The biaxial strain in the (111) plane required for a chosen electronic permittivity in MgO (rock salt)

The problem is to find the biaxial strain in the (111) plane at which the electronic permittivity of MgO (rock salt) reaches 3.312, within 0.006. Calculations with PBE in Quantum ESPRESSO are used to answer it. Only the settings 0, +1.5, +3 and +4.5 % may be used for runs. Intermediate values are not accessible.

A first calculation at +1.5 % gives a value of 3.275.

This value is too low. One run alone cannot show which way to go, so we next calculate at +4.5 %, with the result 3.360.

A straight line through the last two runs reaches the target at about +2.8 %. The nearest available setting is +3 %, which gives 3.314.

The result is within the tolerance, so the target of 3.312 is met and no further runs are needed.